Finding the right work function among films that contain silicon

We looked among 16 films that contain silicon for one whose work function came to 4.50 eV, within 0.04 eV, calculating one candidate after another with r2SCAN in VASP. Below are the candidates together with their mean nearest-neighbour distance, as found in earlier calculations.

```
candidate,crystal structure,film,mean nearest-neighbour distance (Å)
MoSi2(0001),P6_222,11.0 Å,2.5011
NiPdSiGe(010),Pmc2_1,17.8 Å,2.3594
Si2GeC(110),I-42d,7.0 Å,1.9778
HfTa2Si6(001),C222,6.6 Å,2.5661
W3MoSi8(010),Cmmm,3.9 Å,2.4935
LaRhSi3(100),I4mm,4.2 Å,2.5370
W2Si3Ge(010),Amm2,6.9 Å,2.5204
NiRuSi(10-10),P-62m,5.8 Å,2.3822
SrSi2(110),I4_1/amd,7.8 Å,2.6051
PtIrSiGe(010),Pmn2_1,11.0 Å,2.4399
NiPdSi2(110),Pmm2,9.1 Å,2.3420
NbWSi4(100),Cmmm,9.1 Å,2.5766
TaSiAs(100),P4/nmm,10.4 Å,2.5749
CoNiSi4(11-20),R-3m,3.8 Å,2.2751
PdPtSi2(010),Pmn2_1,5.5 Å,2.3959
CrSi2(0001),P6_422,10.5 Å,2.3963
```

For films that contain silicon, earlier results suggested that a larger mean nearest-neighbour distance usually meant a smaller work function, so the search followed that lead. First came CoNiSi4(11-20), and its work function turned out to be 4.71 eV. Too high, and the search moved to a larger mean nearest-neighbour distance, choosing NiPdSi2(110) (2.3420 Å), which gave 4.78 eV. The result for NiPdSi2(110) moved away from the target, against the rule of thumb, so the mean nearest-neighbour distance was not all that counted. The search went on. Since the value was above the target, PtIrSiGe(010) was tried next, with a larger mean nearest-neighbour distance of 2.4399 Å. The result was 4.87 eV. The value for PtIrSiGe(010) ended up further from the target, so the mean nearest-neighbour distance evidently did not settle everything. The search proceeded. With the result too high, the next pick was HfTa2Si6(001), whose mean nearest-neighbour distance was larger at 2.5661 Å. It gave 4.11 eV. Joining the last two results with a straight line suggested a mean nearest-neighbour distance near 2.5013 Å. MoSi2(0001), at 2.5011 Å, was the nearest remaining choice and gave 4.12 eV. With the result too low, the next pick was W3MoSi8(010), whose mean nearest-neighbour distance was smaller at 2.4935 Å. It gave 4.52 eV. This crystal met the target, and the search ended there.